Among 12 crystals that contain magnesium, the search is for one with an effective hole mass of 0.586 mₑ within 0.090 mₑ, using LDA calculations in VASP 6.6.1, one candidate at a time. Structures used here come from an earlier relaxation with PBE. Earlier calculations give the band gap of each candidate, as listed below.

```
candidate    structure  band gap (eV)
MgPbSeS            R3m            1.6
MgBe3O4           P3m1            4.6
MgZnSe2         P6_3mc            1.3
MgHfZnSe4         C2/m            0.9
Li2MgSi2O6         R-3            3.4
MgWO4         I4_1/amd            4.4
MgSiO3             R3c            4.9
Na4MgTe2Cl2     I4/mmm            0.6
MgHfAl2O6          R32            3.6
MgHfO3            Cmce            3.1
Mg2SiSnN4          I-4            2.0
MgAlInO4           R3m            2.4
```

The choice draws on earlier results for crystals that contain magnesium: those with a larger band gap mostly show a larger effective hole mass. For MgWO4, the first candidate, the effective hole mass comes out as 3.140 mₑ. With the result too high, Na4MgTe2Cl2 is chosen for its smaller band gap of 0.6 eV. It yields 0.526 mₑ. With this result, the crystal sought has been found.